## A worked example: screening crystals that contain arsenic by maximum atomic spin moment

Our goal is a crystal with a maximum atomic spin moment of 3.914 μB, within 0.100 μB, chosen from 14 crystals that contain arsenic. The calculations use PBEsol in VASP, and we run them for one candidate at a time. Before we begin, it helps to look at the density of states near the Fermi level of each candidate. The values come from earlier calculations and are shown below.

```
candidate    structure  DOS within 0.2 eV of the Fermi level (states/eV per atom)
CaVAsBr           Pmm2                                                        0.5
VAsF              Cmmm                                                        0.7
Mn2AsP           P-6m2                                                        0.8
VCoAs2          Pmn2_1                                                        0.6
V2Ga3As3           R32                                                        0.6
Ce2AsO2         I4/mmm                                                        1.7
MnPd2As        Heusler                                                        0.4
Ba2Mn3As2O2      I-4m2                                                        0.4
Mn2BiAs          P-6m2                                                        0.5
GdYAs2            R-3m                                                        0.1
Fe4SbAs           P4mm                                                        0.9
MnNiAsBr          P3m1                                                        0.5
SrMnAgAs2        I-4m2                                                        0.3
MnCrAsP           P3m1                                                        0.8
```

Let us use what is already known about crystals that contain arsenic. For these crystals, earlier results show that a higher density of states near the Fermi level mostly comes with a smaller maximum atomic spin moment, and this helps us decide which candidate to try.

To begin, we calculate Mn2AsP and obtain a maximum atomic spin moment of 2.133 μB.

Too low, so next comes MnPd2As with a lower density of states near the Fermi level of 0.4 states/eV per atom, giving 3.864 μB.

This falls within the tolerance, so the search is complete after two runs, and this crystal is our answer.